**Which of the crystals that contain oxygen has the wanted longitudinal speed of sound**

Which of 14 crystals that contain oxygen has a longitudinal speed of sound of 3.2 km/s, within 0.2 km/s? The longitudinal speed of sound is calculated for one candidate at a time, with PBEsol in VASP 6.6.1. Each candidate's mean atomic mass is known in advance:

| candidate | mean atomic mass (u) |
|---|---|
| Cs2MgS2O6 (R-3m) | 41 |
| Si3GeO8 (Pmmm) | 24 |
| CsAu3O2 (P-3m1) | 126 |
| Ba3SrO4 (Pm-3m) | 70 |
| Ca12SiSn3O4 (Im-3m) | 46 |
| CaZn3O4 (Pm-3m) | 38 |
| K3AuO (Pm-3m) | 66 |
| YScAlInO6 (R3) | 37 |
| SrZrO3 (cubic perovskite) | 45 |
| LiAuO (Cmme) | 73 |
| ScIn2Cu3O6 (P-3m1) | 47 |
| ScGa2BiO6 (R3) | 49 |
| Lu2GaInO6 (R3) | 63 |
| ZrSiO4 (I-4m2) | 31 |

Among crystals that contain oxygen, a higher mean atomic mass mostly goes with a lower longitudinal speed of sound. This is known from earlier results. The search uses it to pick candidates. The search starts with CsAu3O2, which gives 1.5 km/s. The value is too low, so the search moves to a lower mean atomic mass. LiAuO has 73 u, and its result is 3.1 km/s. This is the crystal the search was for. The search ends.